Among 10 crystals of space group R3m, one is sought whose effective hole mass is 0.17 mₑ within 0.03 mₑ. Calculations with rev-vdW-DF2 in CP2K are run on one candidate after another.

Earlier calculations give the band gap for each candidate:

| candidate | band gap (eV) |
|---|---|
| WS2 | 1.0 |
| Hf2GeN4 | 0.4 |
| ScAlO3 | 4.0 |
| SrCaBr2Cl2 | 4.3 |
| ZnSnS2 | 1.0 |
| GeSb2Se4 | 0.3 |
| Si3Ge7 | 0.3 |
| InBN2 | 0.3 |
| GeBi2Te4 | 0.3 |
| LiCSN | 4.2 |

Earlier results for crystals of space group R3m show that those with a larger band gap mostly have a larger effective hole mass. We use this to choose the next candidate. The first candidate is ZnSnS2. Its effective hole mass comes out at 0.51 mₑ. That is too high, so next is a crystal with a smaller band gap. This is GeSb2Se4, at 0.3 eV, and it gives 0.16 mₑ. This is the one. No further candidates are needed.